This entry searches 10 crystals of space group Pm-3m that contain oxygen for one whose longitudinal speed of sound is 3.3 km/s to within 0.1 km/s. Candidates are calculated one after another with HSE06, using the unnamed plane-wave code.

For each candidate the volume per atom is already known from earlier calculations, and these values are collected in the following table.

| candidate | volume per atom (Å³) |
|---|---|
| Y3InO | 21.7 |
| Lu3MgO | 21.1 |
| Y3AlO | 20.9 |
| La3ScO | 27.0 |
| MgSc3O | 17.9 |
| Sc3ZnO | 16.5 |
| Y3MgO | 22.6 |
| La3YO | 28.1 |
| Y3GaO | 20.6 |
| Ba3GaO | 32.2 |

Within crystals of space group Pm-3m that contain oxygen, previous results suggest that a larger volume per atom usually comes with a lower longitudinal speed of sound, so the volume per atom serves as a guide.

The calculation for Lu3MgO, the first candidate, yields a longitudinal speed of sound of 4.1 km/s. Since the result lies above the target, the next candidate should have a larger volume per atom. The crystal Y3MgO, with 22.6 Å³, gives 5.6 km/s. For Y3MgO the result departed from the target against expectation, showing that the volume per atom is only part of the picture. The search carries on from here. To bring the result down, a crystal with a larger volume per atom is needed, and Ba3GaO, with a volume per atom of 32.2 Å³, gives 3.3 km/s. This result lies within the tolerance, and the crystal is the one sought.